## Screening crystals that contain aluminium by minimum direct gap

Which of 12 crystals that contain aluminium has a minimum direct gap of 0.658 eV, within 0.100 eV? Candidates are calculated one at a time, using PBEsol+D3 in SIESTA. Structure relaxation used a different method: PBE.

Below, each candidate appears with its known mean atomic mass.

| candidate | mean atomic mass (u) |
|---|---|
| LaAlO3 (Imma) | 43 |
| Al2InSb3 (P3m1) | 89 |
| AlGa3P4 (Amm2) | 45 |
| AlGa5N6 (P31m) | 38 |
| Al3Ga2As2P3 (R3m) | 46 |
| LaAlO3 (cubic perovskite) | 43 |
| AlInAsP (R3m) | 62 |
| La2AlGaO6 (P4/mmm) | 47 |
| AlN (zinc blende) | 20 |
| AlIn2As2P (P3m1) | 73 |
| AlGa2N3 (Cm) | 35 |
| AlGaO3 (R3c) | 29 |

For crystals that contain aluminium, mean atomic mass and minimum direct gap tend to move in opposite directions. Earlier results show a higher mean atomic mass mostly paired with a smaller minimum direct gap. This steers the choice.

The search starts with La2AlGaO6. The result is 3.497 eV. The result is too high. Next is Al2InSb3, with a higher mean atomic mass (89 u). It gives 0.487 eV. That is too low. The next candidate has a lower mean atomic mass: AlIn2As2P, at 73 u. It gives 0.394 eV. Against expectation, AlIn2As2P moved the result away from the target. The mean atomic mass does not explain everything. Since the value is too low, we look for a lower mean atomic mass. AlInAsP, at 62 u, gives 0.714 eV. This is the crystal sought. The search ends.